Finding a surface energy match among films that contain gallium

Search across 11 films that contain gallium. Target surface energy: 0.49 J/m² ± 0.03 J/m². Each candidate is run with MACE-MPA-0 in MACE. For each candidate, mean nearest-neighbour distance is already known from earlier calculations:

```
candidate          crystal structure    film  mean nearest-neighbour distance (Å)
InGaZnO4(11-20)                  R3m   8.4 Å                                1.975
Al2Ga3Sb3As2(010)                 Cm   6.3 Å                                2.511
GaRu3(0001)                 P6_3/mmc   4.3 Å                                2.617
GaInP2(11-20)                    R3m   6.1 Å                                2.400
Ga2SbAs(11-20)                  P3m1   8.4 Å                                2.516
Al2GaAs3(11-20)                 P3m1   8.0 Å                                2.454
GaInAs2(100)                      C2   8.4 Å                                2.522
GaInSb2(11-20)                   R3m   4.5 Å                                2.694
GaIn2P3(11-20)                  P3m1   6.1 Å                                2.448
AlGaSbAs(11-20)                 P3m1  10.6 Å                                2.529
Ga3Sb2As(11-20)                 P3m1   8.5 Å                                2.565
```

Earlier results for films that contain gallium show that a larger mean nearest-neighbour distance mostly comes with a lower surface energy. This guides the choice of candidate.

First candidate: InGaZnO4(11-20). Surface energy: 1.01 J/m². Result too high. Next candidate GaInP2(11-20), mean nearest-neighbour distance 2.400 Å, larger than before. Result 0.59 J/m². From a linear estimate, the target lies at a mean nearest-neighbour distance of about 2.501 Å. Al2Ga3Sb3As2(010) has 2.511 Å and yields 0.48 J/m². The result is close enough to 0.49 J/m², so this crystal is the one. Search finished.